Among 13 crystals of space group Cm, which one has a minimum optical phonon frequency of 56 cm⁻¹, within 3 cm⁻¹? To answer this, we calculate the minimum optical phonon frequency with PET-MAD-S 1.6+D3(BJ) in UPET, one candidate after another.

The mean atomic mass requires no new calculation. The table shows it for every candidate.

```
candidate,mean atomic mass (u)
Al2BAsN4,24.5
BeCu2SiSeS3,42.4
YGaIn2N4,55.5
Y3Sc2GaN6,42.5
Ge2Sn2Se7S,80.6
W4Se5O3,98.2
GaB5PN5,18.7
As4P3Br3,63.2
AlGa4Sb3AsP,77.7
In4TeSeS2,91.2
In3SbAsP,95.4
Al3GaIn2N6,38.7
GaCuBr2Cl2,60.7
```

For crystals of space group Cm, earlier results indicate that the mean atomic mass and the minimum optical phonon frequency tend to move in opposite directions. This informs which candidate to try.

We begin with In3SbAsP. The result is 48 cm⁻¹. This is too low. The next candidate should have a lower mean atomic mass. We take In4TeSeS2, with a mean atomic mass of 91.2 u. It gives 37 cm⁻¹. Against expectation, In4TeSeS2 moved away from the target. The mean atomic mass is a useful guide, but not a complete one. We proceed. Since the result lies below the target, I choose a candidate with a lower mean atomic mass. It is AlGa4Sb3AsP (77.7 u), and the result is 55 cm⁻¹. With this result the target is met. The search ends here.